For 14 crystals of space group R3m that contain oxygen, the band gap is calculated successively with PBEsol in VASP until one is found with a value of 4.01 eV, within 0.20 eV.

For each candidate the formation energy is known from prior calculations, as set out below.

| candidate | formation energy (eV/atom) |
|---|---|
| ZnSnO3 | -1.482 |
| CdGeCO | 0.371 |
| GaCuO2 | -1.123 |
| CaZrO2F2 | -3.624 |
| MgCdGe2O4 | -1.336 |
| Zn3In2O6 | -1.498 |
| MgAlGa3CdO8 | -2.184 |
| GaAgSO | -0.641 |
| Al2O3 | -3.041 |
| ZnCdO2 | -1.201 |
| Sc3PO7 | -3.240 |
| ScGaHgO4 | -2.035 |
| LiNi3AgSnO8 | -1.071 |
| Na2TaNbO6 | -2.650 |

For crystals of space group R3m that contain oxygen, the band gap has been found in most cases to decrease as the formation energy increases, which informs the selection of the next candidate.

1. Starting with Zn3In2O6, the calculated band gap amounts to 0.55 eV.
2. Since the value falls short of the target, the search turns to a crystal with a lower formation energy, namely CaZrO2F2 (-3.624 eV/atom). The result is 4.13 eV.

This crystal is therefore the one sought, and the search concludes.